### Matching a required density among crystals with the half-Heusler structure

Among 17 crystals with the half-Heusler structure, one with a density of 9.4 g/cm³, within 0.2 g/cm³, is sought. Calculations use PBEsol in VASP 6.6.1, one candidate per run. The candidates, with their known mean atomic mass:

| candidate | mean atomic mass (u) |
|---|---|
| TaRuSb | 134.59 |
| LiCdBi | 109.44 |
| YPtAs | 119.64 |
| LiInSi | 49.95 |
| LiCdAs | 64.76 |
| MgNiP | 37.99 |
| HfRuSi | 102.55 |
| MgCuBi | 98.94 |
| VNiSb | 77.13 |
| MgNiAs | 52.64 |
| ZnAgSb | 98.34 |
| ScAuSn | 120.21 |
| NbRuSb | 105.25 |
| HfNF | 70.50 |
| LiGaGe | 49.76 |
| MgNiSb | 68.25 |
| NiSiC | 32.93 |

For crystals with the half-Heusler structure, earlier results link a higher mean atomic mass to a higher density in most cases. This trend guides which candidate comes next.

1. LiCdAs is calculated first and gives 5.3 g/cm³.
2. The value is too low. YPtAs, whose mean atomic mass is higher at 119.64 u, gives 9.4 g/cm³.

With this result inside the tolerance, this crystal is the answer. The search ends.